The goal was to find, among 11 crystals of space group P1, a crystal with a band gap of 0.7 eV, give or take 0.1 eV. Candidates were calculated one by one with PBEsol in GPAW 26.7.0. For each candidate, the formation energy was known from previous calculations. These values are collected in the following table.

| candidate | formation energy (eV/atom) |
|---|---|
| Cd2GeSnAs4 | -0.0198 |
| ZrHf2TiO8 | -3.4262 |
| ZrTi2Si3O12 | -2.9101 |
| La8Se3S5O4 | -2.6645 |
| Mg6Zn4CdHgO12 | -1.9080 |
| Sc2TaNbO8 | -3.2019 |
| Si22GeSn | 0.0270 |
| ZrTi3O8 | -3.1858 |
| AlInB6As4P4 | -0.0076 |
| Zn4PC4N7 | 0.0106 |
| ZnCu2SnTe3S | -0.2424 |

Earlier results for crystals of space group P1 showed that those with a higher formation energy mostly had a smaller band gap, and this guided the choice.

First came La8Se3S5O4, and its band gap turned out to be 2.1 eV. That was too high, so the next candidate had a higher formation energy: ZnCu2SnTe3S, with -0.2424 eV/atom. It gave 0.0 eV. Too low, and the search moved to a lower formation energy, choosing Mg6Zn4CdHgO12 (-1.9080 eV/atom), which gave 1.1 eV. The search ended without a match. Judging by the results so far and the rule that had guided the search, the crystal we wanted should have had a formation energy between -1.9080 eV/atom and -0.2424 eV/atom, yet none of the untried candidates fell in that range. The closest result, after three runs, was that of Mg6Zn4CdHgO12, at 1.1 eV.